Which of 11 crystals of space group Amm2 has an effective electron mass of 0.31 mₑ, within 0.02 mₑ? The effective electron mass is calculated with PBEsol in SIESTA, one candidate at a time.

For each candidate, the minimum direct gap from earlier calculations is as follows:

| candidate | minimum direct gap (eV) |
|---|---|
| Zr2GeSnO8 | 1.5 |
| BaSrHf2O6 | 3.0 |
| KZr2AlO6 | 3.6 |
| BaZr2PbO6 | 3.7 |
| MgZn2CdO4 | 0.7 |
| KScZr2O6 | 3.7 |
| Sr2HfPbO6 | 1.1 |
| Zr2SiSnO8 | 1.7 |
| Ba2SrTi3O9 | 2.3 |
| CaZnCd2O4 | 0.6 |
| SnH5CI3N2 | 0.6 |

Among crystals of space group Amm2, earlier results link a larger minimum direct gap to a larger effective electron mass in most cases. The search uses this.

Candidate one is BaZr2PbO6, at 0.64 mₑ.

The value exceeds the target, which points to a smaller minimum direct gap. BaSrHf2O6, with 3.0 eV, gives 0.56 mₑ.

The last two results, joined by a straight line, place the target at a minimum direct gap of about 0.8 eV. MgZn2CdO4, at 0.7 eV, is nearest and gives 0.18 mₑ.

Linear estimate: a minimum direct gap of about 1.5 eV. Nearest remaining candidate: Zr2GeSnO8, at 1.5 eV, giving 0.30 mₑ.

This crystal fits the target, and no further candidates are needed.